**Finding the biaxial strain in the (0001) plane that gives Ru4Si3Ge (R3) a chosen volume per atom**

The task is to find the biaxial strain in the (0001) plane at which Ru4Si3Ge (R3) has a volume per atom of 12.6 Å³, give or take 0.1 Å³. We use r2SCAN in GPAW 26.7.0 and try one setting after another. Only -4.5, -3, -1.5 and 0 % are available as settings for the runs, and any answer must be chosen from among them.

We begin with a first run at 0 %, which gives 13.4 Å³. Because the current value is too high, we need to push it the other way. Here a basic physical fact helps: stretching a crystal usually gives it more volume. Following it, we choose -1.5 % and obtain 13.1 Å³. A straight line through the last two runs reaches the target at about -4.0 %. The nearest setting available is -4.5 %, and it gives 12.6 Å³. That result is close enough to the target, 12.6 Å³, and the search ends after three runs.

The following table sums up each run discussed so far, starting with the earliest.

```
strain (%)  volume per atom (Å³)
0                           13.4
-1.5                        13.1
-4.5                        12.6
```